To find where the mean nearest-neighbour distance of BaSrZr2O6 (P4/mmm) comes to 2.2523 Å, within 0.0020 Å, we vary the pressure and calculate each setting with PBE in VASP 6.6.1. We can compute the crystal only at 0, 2, 4, 6 and 8 GPa.

The first run, at 0 GPa, gives 2.2668 Å.

The current value is too high. It is known that pressure usually brings the atoms closer together, so the search shifts to 4 GPa and finds 2.2480 Å.

With 0 GPa and 4 GPa on either side of the target, we choose 2 GPa between them and obtain 2.2572 Å.

Neither 2 GPa nor 4 GPa hits the target within the tolerance, although these neighbouring settings bracket 2.2523 Å. The closest result belongs to 4 GPa, at 2.2480 Å. Drawing a straight line between the two gives an estimate of about 3.1 GPa for where the target lies.